Matching the mean nearest-neighbour distance of AlAs (rock salt) to a goal through the share of As replaced by Sb

The question here is at which share of As replaced by Sb the mean nearest-neighbour distance of AlAs (rock salt) reaches 2.852 Å, within 0.010 Å. We answer it with OFR2 calculations in VASP. The available settings are limited to 0, 25, 50, 75 and 100 %.

Starting at 25 %, the result is 2.691 Å. Since the value is too low and one run shows no direction, we add a run at 75 %. It comes out at 2.800 Å. Drawing a straight line through the last two results, we expect the target near 99 %. We take the closest available setting, 100 %, and get 2.849 Å. The result falls within the tolerance, so the search is finished after three runs.